**Looking through crystals that contain gallium for a given formation energy**

Among 12 crystals that contain gallium, I searched for one with a formation energy of -0.6178 eV/atom, within 0.0700 eV/atom. The calculations used PBE in VASP, one candidate per run. Each candidate's volume per atom is known from earlier calculations, as follows:

| candidate | structure | volume per atom (Å³) |
|---|---|---|
| Ga2InP3 | P3m1 | 22.7 |
| SmGa8Fe4 | I4/mmm | 15.0 |
| GaIn2SbP2 | I4mm | 22.9 |
| Al3Ga3In2N8 | P-4 | 12.3 |
| Nd2Mn3Ga9 | Cmcm | 17.6 |
| AlGa4Sb5 | I-4m2 | 30.1 |
| Er3GaCoS7 | P6_3 | 19.9 |
| YGaIn3N5 | R3m | 15.7 |
| GaCuAg | R3m | 15.6 |
| AlGaBi2O6 | R-3 | 11.8 |
| LiMg2Ga | Heusler | 18.6 |
| Al2GaSb2As | P3m1 | 27.9 |

Earlier results for crystals that contain gallium show that those with a larger volume per atom mostly have a higher formation energy. I used that to choose among the candidates.

GaIn2SbP2 came first. Its formation energy is 0.1265 eV/atom. The value is too high. Next came YGaIn3N5, with a smaller volume per atom of 15.7 Å³. That gives -0.2539 eV/atom. Too high, so I picked Al3Ga3In2N8, whose volume per atom is smaller at 12.3 Å³. Its result is -0.6194 eV/atom. That matches the target of -0.6178 eV/atom. The search ends with this crystal, after three runs.